The task is to find the strain along [100] under uniaxial stress at which the volume per atom of Al5Cu3 (Pm) reaches 14.48 Å³, within 0.01 Å³. This is determined by calculations with PBE in GPAW 26.7.0. Permitted settings for the runs: -1, 0, +1 and +2 %.

At -1 %, the calculated value is 14.42 Å³. Given that the present value is too low and that stretching a crystal usually gives it more volume, the appropriate next setting is +1 %. It gives 14.54 Å³. The linear estimate is 0.0 %. The next run is therefore at 0 %, and it gives 14.48 Å³. This is within the tolerance, and the search ends.

The runs described above are listed below in the order in which they were performed.

```
strain (%)  volume per atom (Å³)
-1                         14.42
1                          14.54
0                          14.48
```